The question is at which biaxial strain in its plane the effective hole mass of Sb4Se3S3 (single layer) reaches 0.488 mₑ, within 0.007 mₑ. Calculations with r2SCAN in VASP answer it. The set of accessible settings is limited to 0, +1, +2 and +4 %.

A first run at +2 % gives 0.429 mₑ. The value falls short of the target. One result does not fix the direction. A second run at +1 % yields 0.389 mₑ. Drawing a straight line through the last two runs puts the target at about +3.5 %. The run is made at +4 %, as close as possible. It gives 0.484 mₑ. The condition is fulfilled. No further runs are needed.

Every run described above appears in the next table. The order matches the order of the calculations.

\begin{tabular}{lr}
\hline
strain (\%) & hole mass (mₑ) \\
\hline
2 & 0.429 \\
1 & 0.389 \\
4 & 0.484 \\
\hline
\end{tabular}